Calculations with PBEsol in VASP determine at which share of Ga replaced by Sc the effective electron mass of ZnGa2O4 (spinel) reaches 0.41 mₑ, to within 0.01 mₑ. All calculations use structures previously relaxed with PBE. No setting other than 25, 50, 75 and 100 % can be run.

A first calculation at 75 % returns 0.31 mₑ.

One run cannot show the direction for a value below the target. A run at 50 % is added and gives 0.27 mₑ.

The direction was wrong. At 100 %, on the other side, the value is 0.41 mₑ.

The result lies close enough to 0.41 mₑ, within the tolerance, and the search is complete.